Target: a volume per atom of 15.226 Å³ for Al5Mo (P6_322), within 0.020 Å³. The setting varied is strain along [0001] under uniaxial stress, and the volume per atom is calculated with PBEsol using Quantum ESPRESSO 7.5. Runs are available only at -2, -1, 0, +1 and +2 %.

The first run, at 0 %, gives 15.130 Å³.

The value so far is too low. Since stretching a crystal usually gives it more volume, the next run moves to +2 %, which gives 15.319 Å³.

The next setting comes from a straight line through the last two runs, which hits the target at roughly +1.0 %. Nearest available is +1 %, with 15.223 Å³.

That is within tolerance of the target, so the search stops here.